**Crystals that contain phosphorus: matching a target effective electron mass**

Among 12 crystals that contain phosphorus, one with an effective electron mass of 0.480 mₑ is sought. The tolerance is 0.010 mₑ. Candidates are calculated one after the other with AM05 in VASP. The crystal structures were relaxed beforehand with r2SCAN.

Earlier calculations supply the minimum direct gap. The table gives it for every candidate.

```
candidate           minimum direct gap (eV)
Ag3PS3 (R3c)                          1.698
AlIn5P6 (Cm)                          0.919
GaInP2 (P3m1)                         0.636
AlGa2As2P (P3m1)                      1.059
Au3PS3 (R3c)                          1.842
Y2CdP2Br2 (R3m)                       0.477
Al3AsP2 (P-4m2)                       1.415
Cu3PS3 (R3c)                          1.630
Ga5AsP3N (Imm2)                       0.511
Al3CuP2Se2 (P-4m2)                    0.970
AlGa2In2P5 (R3m)                      0.896
Y2MgP2Br2 (R3m)                       1.280
```

Earlier results cover crystals that contain phosphorus. In them, a larger effective electron mass usually accompanies a larger minimum direct gap. That trend guides which candidate comes next. The search starts with Al3CuP2Se2. The result is 0.405 mₑ. Too low. The next pick is Y2MgP2Br2, whose minimum direct gap is larger, at 1.280 eV. The result is 0.387 mₑ. The value for Y2MgP2Br2 lies further off than before. Other things besides the minimum direct gap matter. The search proceeds. Since the value is too low, the next candidate should have a larger minimum direct gap. We choose Cu3PS3 (1.630 eV), which gives 0.475 mₑ. It matches the target of 0.480 mₑ. The search stops after three runs.